**Screening crystals that contain oxygen for a given refractive index**

Among 10 crystals that contain oxygen, one with a refractive index of 1.988, within 0.020, is sought. Candidates are calculated one at a time with r2SCAN in the unnamed plane-wave code. The table lists the minimum direct gap for each candidate, taken from earlier calculations.

```
candidate	structure	minimum direct gap (eV)
LuScB2O6	R-3	5.031
Al2O3	R-3c	7.137
InGaZnO4	R3m	1.766
Y3NbO7	Cmcm	3.422
K2TaNbO6	P4/mmm	2.400
SiGeO4	I4_1md	4.017
Ag2BiSbO4	C2	1.349
GeO2	rutile	2.514
Lu2ScAlO6	C2/m	4.535
LuAlO3	R-3c	6.039
```

The choice rests on earlier results for crystals that contain oxygen, in which a larger minimum direct gap mostly comes with a lower refractive index.

1. The first calculation, for K2TaNbO6, gives 2.306.
2. The result is too high. Next is LuAlO3, whose minimum direct gap is larger at 6.039 eV, and it gives 1.983.

It is therefore the crystal that was sought, and no further candidates need checking.